The question was at which biaxial strain in the (001) plane the minimum direct gap of Sn4Se3S5 (Cm) reaches 0.41 eV, to within 0.01 eV. I've tried to answer it with PBEsol calculations in VASP. The set-up only allows runs at -2.4, -1.6, -0.8 and 0 %, so I can't check any intermediate values.

To begin with I did a run at 0 % and got 0.56 eV. The first run used a setting at one end of the range, and its result was too high. That leaves only the settings on one side, so I tried -0.8 % next, which gave 0.49 eV. Fitting a straight line to the last two runs points to about -1.71 %. The run at -1.6 %, as close to that as the settings allow, gave 0.40 eV. That falls within the tolerance, so no further runs were needed.